### CuSn (NiAs type): adjusting strain along [0001] under uniaxial stress to reach a set mean nearest-neighbour distance

Task: find the strain along [0001] under uniaxial stress at which the mean nearest-neighbour distance of CuSn (NiAs type) reaches 2.5939 Å, within 0.0010 Å. Calculations with r2SCAN in the unnamed code answer this. The available settings are -0.5, 0, +0.5 and +1 %, and nothing in between can be run.

Starting at 0 % yields 2.6009 Å. So far the result is too high, and stretching a crystal usually moves its atoms apart. That points to −0.5 %, which gives 2.5944 Å. This lies within the tolerance. Done in two runs.